# Target longitudinal speed of sound within crystals of space group R-3m

Goal: find which of 13 crystals of space group R-3m has a longitudinal speed of sound of 7.69 km/s, within 0.20 km/s. The longitudinal speed of sound is calculated for one candidate at a time with PET-OMat-S in UPET 0.3.1. The candidates, with volume per atom as known from earlier calculations:

\begin{tabular}{lr}
\hline
candidate & volume per atom (Å³) \\
\hline
Pb5SeS4 & 27.63 \\
Ta7Ni6 & 14.50 \\
LuNbC2 & 12.73 \\
Hf5GeN8 & 12.90 \\
LaCo2Si & 17.44 \\
FeCoRuGe & 12.74 \\
Ti7CN6 & 9.70 \\
Co3Ge2S2 & 13.95 \\
AgPt & 16.39 \\
Co3IrW2 & 12.92 \\
Zr5CN4 & 12.34 \\
Ti2Ni3S2 & 13.55 \\
SmLuTe2 & 29.24 \\
\hline
\end{tabular}

For crystals of space group R-3m, earlier calculations found a lower longitudinal speed of sound mostly where the volume per atom is larger. The next candidate is picked on that basis.

The search begins with Co3IrW2, whose longitudinal speed of sound is 5.13 km/s. Since the value is too low, Ti7CN6 is tried next for its smaller volume per atom of 9.70 Å³. It gives 9.59 km/s. A linear estimate from the last two results points to a volume per atom near 11.07 Å³. The closest remaining candidate is Zr5CN4, at 12.34 Å³, which gives 7.66 km/s. That matches the target of 7.69 km/s within the tolerance. Search done after three runs.